The question is at which biaxial strain in the (100) plane the minimum direct gap of AlCuTe2 (I-42d) reaches 0.90 eV, within 0.01 eV. I answer it with LDA calculations in GPAW. All structures used here had first been relaxed with HSE06. The set of settings I can compute is fixed to -3, -1.5, 0, +1.5 and +3 %, and no other setting can be checked.

I begin with a run at 0 % and obtain 0.94 eV. Too high so far. Since a single point does not tell me the direction, I run at +1.5 % as well and obtain 0.88 eV. The search ends without a match. Neighbouring settings 0 % and +1.5 % bracket the target of 0.90 eV, yet both results stay outside the tolerance. I record +1.5 % as the closest, with 0.88 eV, and note that linear interpolation puts the target at about +1.0 %.